## A search among crystals that contain titanium for a specified formation energy

This brief records a search among 11 crystals that contain titanium for a formation energy of -0.3665 eV/atom (tolerance 0.0800 eV/atom). Each candidate is calculated in turn with the unnamed plane-wave code at the PBEsol level.

The table below lists the volume per atom of each candidate, taken from previous calculations.

```
candidate           volume per atom (Å³)
Ti2MoN3 (I4/mmm)                    9.48
TiMo3N4 (C2/m)                      9.68
TiFe2Sn (Heusler)                  13.23
Ti3CN (R3m)                        11.33
ZrTiN (P4/nmm)                     13.56
TiNbSi2Ge2 (F222)                  14.88
Ti3Ta3Al2C4 (P3m1)                 12.82
TiB2 (I4_1/amd)                     8.32
SrCaTi2O6 (I-42m)                  11.40
TiGeO4 (I-4m2)                     11.04
TiAl (Pmma)                        15.77
```

Among crystals that contain titanium, a larger volume per atom has in earlier results mostly gone together with a higher formation energy. The search makes use of this tendency.

The first result, for Ti3CN, is -1.2378 eV/atom.

Being too low, the last result points to a larger volume per atom. ZrTiN, with 13.56 Å³, is calculated next and gives -1.3089 eV/atom.

The result for ZrTiN moved away from the target, contrary to the rule of thumb, so volume per atom is not all that matters. The search continues. Since the value falls short of the target, the next candidate has a larger volume per atom. This is TiAl (15.77 Å³), which yields -0.3727 eV/atom.

This is the crystal that was sought, and the search ends here.